Among 13 crystals of space group R-3, we seek one whose elastic constant C13 is 44.7 GPa, to within 7.0 GPa. Each candidate is calculated in turn with MACE-MPA-0, using MACE 0.3.16. The formation energy of each candidate is known from earlier calculations and is listed in the following table.

| candidate | formation energy (eV/atom) |
|---|---|
| Y2SnPbO6 | -2.53 |
| Zr8O13 | -3.13 |
| TaV6N7 | -1.03 |
| La6LuYO12 | -3.65 |
| ZnSnCl6 | -1.02 |
| ZnSiCl6 | -1.00 |
| NiMo6Se8 | -0.42 |
| Li2NbOsN6 | 0.21 |
| RbSn2Sb3O12 | -1.51 |
| NbRu3O8 | -1.43 |
| ZnGeCl6 | -0.88 |
| ZnPbCl6 | -0.85 |
| ZnGeSe3 | -0.26 |

Since earlier results for crystals of space group R-3 show that a higher formation energy mostly accompanies a lower elastic constant C13, we let the formation energy guide the choice. For Zr8O13, the first candidate, the elastic constant C13 is found to be 137.5 GPa. Too high a value calls for a higher formation energy. The next candidate is RbSn2Sb3O12, at -1.51 eV/atom, and it yields 23.3 GPa. The value lies below the target, which points to a crystal with a lower formation energy. For Y2SnPbO6, with -2.53 eV/atom, the result is 51.9 GPa. The closest result of the search was 51.9 GPa, obtained for Y2SnPbO6. It does not complete the exercise, however. The rule applied throughout, combined with the results so far, confines the wanted formation energy to the interval from -2.53 eV/atom to -1.51 eV/atom, and no untried candidate has a value there. After three runs, the search is ended without a crystal being found.